This search targets a volume per atom of 29.695 Å³, within 0.090 Å³, for Ga2InSbAs2 (P3m1), varying the biaxial strain in the (0001) plane. All runs use MACE-MPA-0 in MACE 0.3.16. Calculations are available only at the following settings: 0, +1.5, +3 and +4.5 %.

A first calculation at +3 % gives 29.088 Å³. It is known that stretching a crystal usually gives it more volume. As the value was too low, the search moved to +4.5 %, and the result was 29.711 Å³. This meets the target within the tolerance. In total, two runs were needed.